**Finding the share of N replaced by O at which AlB2PN2 (Cm) has the desired distance to the site's neighbours**

For AlB2PN2 (Cm), the share of N replaced by O is sought at which the distance to the site's neighbours equals 1.3822 Å to within 0.0020 Å. The calculations use r2SCAN+D3(BJ) in the unnamed plane-wave code. Calculations are possible at 0, 5, 8.33 and 12.5 % and at no other settings.

A first run is made at 5 %. It gives 1.4157 Å. The result exceeds the target. To find which way to go, a further run is made at 8.33 %, which gives 1.4188 Å. The change moved away from the target. A run on the other side, at 0 %, gives 1.3814 Å. The result lies within the tolerance of the target value, so the search is complete after three runs.

A summary of the runs, in the sequence in which they were made, is given below.

```
share replaced (%)  mean distance to neighbours (Å)
5                                            1.4157
8.33                                         1.4188
0                                            1.3814
```